Our task is to find the biaxial strain in the (110) plane at which SiC (zinc blende) has a mean nearest-neighbour distance of 1.896 Å, within 0.001 Å. We shall do this by running MEAM calculations in LAMMPS 22 Jul 2025. Each calculation has to use one of the settings listed here: 0, +1, +2 and +3 %.

We begin at 0 %, which gives 1.888 Å. With the value currently too low, we can use the fact that stretching a crystal usually moves its atoms apart. This points us to +1 %, which gives 1.892 Å.

If we draw a straight line through the last two results, it meets the target at roughly +2.0 %. We therefore run at +2 %, the closest available setting, and get 1.896 Å. We have found it: +2 % gives 1.896 Å, close enough to 1.896 Å.